## A wanted formation energy among crystals that contain bismuth: work so far

I have 11 crystals that contain bismuth to choose from, and I want one with a formation energy of −2.18 eV/atom within 0.10 eV/atom. I compute the formation energy for one candidate at a time, with MACE-MPA-0+D3(BJ) in MACE.

The following table lists the known mean atomic mass for each candidate.

| candidate | structure | mean atomic mass (u) |
|---|---|---|
| BiAsTe2S | R3m | 114.23 |
| Ba2TaBiO6 | P2_1/c | 76.06 |
| Rb3BiCl6 | Fm-3m | 67.81 |
| YAl2BiO6 | I-42m | 44.78 |
| BiSb5Te6 | P3m1 | 131.95 |
| Bi5SbTe8S | Cm | 147.97 |
| KYTaBiO6 | P4mm | 61.39 |
| Bi4Se3SCl4 | Pm | 103.89 |
| Mn2CuBiSe4 | Cm | 87.29 |
| Bi3SbTe6 | R-3m | 151.43 |
| ScBiSO2 | I4mm | 63.60 |

Earlier results for crystals that contain bismuth indicate that the formation energy tends to be higher when the mean atomic mass is higher, so I chose candidates with this in mind.

The first candidate is Bi3SbTe6, with a formation energy of −0.23 eV/atom.

The value is above the target. I therefore chose Mn2CuBiSe4, with its lower mean atomic mass of 87.29 u, and got −0.31 eV/atom.

Since the result is too high, I moved to KYTaBiO6, whose mean atomic mass is lower at 61.39 u. The result is −2.58 eV/atom.

From a linear estimate over the last two runs, the mean atomic mass should be about 65.95 u. The closest remaining candidate is Rb3BiCl6 at 67.81 u, which gives −1.78 eV/atom.

Drawing a straight line through the two latest results suggests a mean atomic mass of roughly 64.60 u. The closest remaining crystal is ScBiSO2, at 63.60 u, which yields −2.14 eV/atom.

This crystal meets the target of −2.18 eV/atom, and I stopped the search here.